At which pressure does WSi2 (I4/mmm) have a minimum optical phonon frequency of 262.40 cm⁻¹? A deviation of up to 0.70 cm⁻¹ is accepted. The search uses PBEsol calculations run in the unnamed plane-wave code. Runs are possible only at the following settings: 0, 2, 4 and 6 GPa.

The search starts at 2 GPa. The result is 266.90 cm⁻¹. The result lies above the target. The direction of change is not yet known. A second run follows at 6 GPa. It gives 275.69 cm⁻¹. By a straight line through the last two points, the target lies near 0.0 GPa. 0 GPa is the nearest setting available. It yields 262.26 cm⁻¹. The tolerance is met. The search concludes with three runs in total.